One candidate at a time, r2SCAN calculations in the unnamed code give the maximum zone-centre phonon frequency without LO shift of 12 crystals of two elements, until one reaches 210 cm⁻¹ within 10 cm⁻¹.

Below, the mean atomic mass is listed for each candidate. These values are already known.

<table>
<tr><th>candidate</th><th>structure</th><th>mean atomic mass (u)</th></tr>
<tr><td>NbV</td><td>CsCl type</td><td>71.9</td></tr>
<tr><td>PbSe</td><td>rock salt</td><td>143.1</td></tr>
<tr><td>AgRu</td><td>CsCl type</td><td>104.5</td></tr>
<tr><td>FeCo</td><td>CsCl type</td><td>57.4</td></tr>
<tr><td>TiN</td><td>rock salt</td><td>30.9</td></tr>
<tr><td>PbS2</td><td>Fd-3m</td><td>90.4</td></tr>
<tr><td>InN</td><td>wurtzite</td><td>64.4</td></tr>
<tr><td>AlPt</td><td>CsCl type</td><td>111.0</td></tr>
<tr><td>Cu2Ru</td><td>CdI2 type</td><td>76.1</td></tr>
<tr><td>Zn2Ge</td><td>antifluorite</td><td>67.8</td></tr>
<tr><td>MgS</td><td>P3m1</td><td>28.2</td></tr>
<tr><td>YIr5</td><td>P6/mmm</td><td>175.0</td></tr>
</table>

Among crystals of two elements, a higher mean atomic mass has mostly gone with a lower maximum zone-centre phonon frequency without LO shift in earlier results, and the search uses this.

We begin with InN. Its maximum zone-centre phonon frequency without LO shift comes out as 574 cm⁻¹.

Too high. The next candidate should have a higher mean atomic mass, so we take YIr5 (175.0 u). Its result is 214 cm⁻¹.

Its value matches the target of 210 cm⁻¹ within the tolerance, so this is the crystal the search looked for.